We search 12 crystals that contain indium for a band gap of 0.802 eV, within 0.060 eV, calculating one candidate at a time with LDA in CP2K 2026.2. Structural relaxation was done separately, with PBEsol, before these calculations. For all candidates, the mean atomic mass is known in advance:

| candidate | structure | mean atomic mass (u) |
|---|---|---|
| ScAlInN3 | Imm2 | 38.1 |
| Y5InN6 | C2/m | 53.6 |
| ZrInCdNi2 | Cmmm | 87.2 |
| ScIn3O6 | P-3m1 | 48.5 |
| YAl4InN6 | P3m1 | 33.0 |
| In2AsP | F-43m | 83.9 |
| InTe | I4/mcm | 121.2 |
| In2O3 | Pbcn | 55.5 |
| InBi2N3 | P-3m1 | 95.8 |
| Zn2AlGa2InO8 | Pm | 38.6 |
| Al3In3As5P | Cm | 69.2 |
| Sc2GaInB2N6 | C2 | 31.7 |

Among crystals that contain indium, a higher mean atomic mass has mostly gone with a smaller band gap in earlier results, and the search uses this as a guide.

We start with ScIn3O6, which gives 1.159 eV. Above the target, the search moves to a higher mean atomic mass and takes Al3In3As5P (69.2 u). This gives 0.614 eV. A straight line through the last two results puts the target at a mean atomic mass of about 62.1 u. Of the remaining candidates, In2O3 comes nearest (55.5 u) and gives 0.803 eV. At 0.803 eV, the result for In2O3 satisfies the target of 0.802 eV. In total, three runs were made.